This section searches 11 crystals that contain vanadium for a shear modulus of 160 GPa, with a tolerance of 5 GPa. The calculations use PET-OMAD-S in UPET and proceed candidate by candidate. The table below lists the formation energy of each candidate, as known from earlier calculations.

```
candidate,formation energy (eV/atom)
Li3VTe4 (P-43m),-0.54
HfVN2 (R-3m),-1.50
Hf3VC2N2 (R3m),-1.31
Ta3VC2N2 (P3m1),-0.82
V3W (Fm-3m),-0.05
VAl3 (I4/mmm),-0.27
ZrTiV2Si8 (C222),-0.57
Nb3VC2N2 (R3m),-0.87
VSi2 (I4/mmm),-0.54
TaV2 (cubic Laves),-0.09
TiVSi2 (Cmmm),-0.48
```

Among crystals that contain vanadium, a higher formation energy has in earlier results mostly gone together with a lower shear modulus. The search draws on this tendency.

The first candidate is Nb3VC2N2. Its shear modulus comes out as 128 GPa. The next candidate, Hf3VC2N2, has a lower formation energy of -1.31 eV/atom, since the last result was too low. It gives 163 GPa. This value is close enough to the target of 160 GPa. The search among the crystals ends here.